**Selecting from crystals that contain tantalum by mean nearest-neighbour distance**

Which of these 10 crystals that contain tantalum has a mean nearest-neighbour distance of 2.143 Å, within 0.020 Å? We calculate the mean nearest-neighbour distance with r2SCAN+rVV10 in the unnamed plane-wave code, one candidate at a time.

For every candidate we already know the mean atomic mass, as the following table shows.

| candidate | structure | mean atomic mass (u) |
|---|---|---|
| TaFeSe4 | Cm | 92.11 |
| ZrTaTe4 | P2/m | 130.43 |
| TiTaRu2 | P2/m | 107.74 |
| ZrTaNbRu3 | P4mm | 111.38 |
| Ta2PdP3F3 | Cm | 68.69 |
| TaNbAl2O8 | Cm | 37.98 |
| TaCu5 | C2/m | 83.11 |
| TaInSn2O6 | P4/mmm | 62.92 |
| TaInPb2O6 | P4/mmm | 80.62 |
| Ta2Al3Co | R-3m | 83.63 |

The search is guided by a trend seen in earlier results for crystals that contain tantalum, where a higher mean atomic mass mostly goes with a larger mean nearest-neighbour distance. Our first calculation is for ZrTaNbRu3, with a result of 2.716 Å. To bring the result down, we pick a crystal with a lower mean atomic mass, namely TaInSn2O6 at 62.92 u. The calculation gives 2.141 Å. This result agrees with 2.143 Å within the tolerance, and the search ends with this crystal after two runs.